Which of 11 crystals of space group Pm has a mean nearest-neighbour distance of 2.55 Å within 0.03 Å? To answer this, the mean nearest-neighbour distance was calculated candidate by candidate using r2SCAN in VASP. The mean atomic mass of each candidate, known beforehand, is listed below.

| candidate | mean atomic mass (u) |
|---|---|
| SiGeSn2 | 85 |
| Y3GaN4 | 49 |
| Al2SbP | 52 |
| SiGe2SnO8 | 35 |
| Al2Ga3InN6 | 38 |
| Si5Ge3 | 45 |
| AlIn7N8 | 59 |
| Co6Ni2Si3Ge | 52 |
| Bi2Sb2Te3Se3 | 128 |
| Al4NiCuRhRu | 54 |
| HfSi2SnO8 | 40 |

The choice of candidates relied on earlier results for crystals of space group Pm, in which the mean nearest-neighbour distance is mostly larger where the mean atomic mass is higher. For HfSi2SnO8, the first candidate, the calculated mean nearest-neighbour distance is 1.86 Å. This is below the target, so a crystal with a higher mean atomic mass was chosen next: SiGeSn2, whose mean atomic mass is 85 u. It gives 2.54 Å. The result matches the target of 2.55 Å within the tolerance, so this is the crystal sought.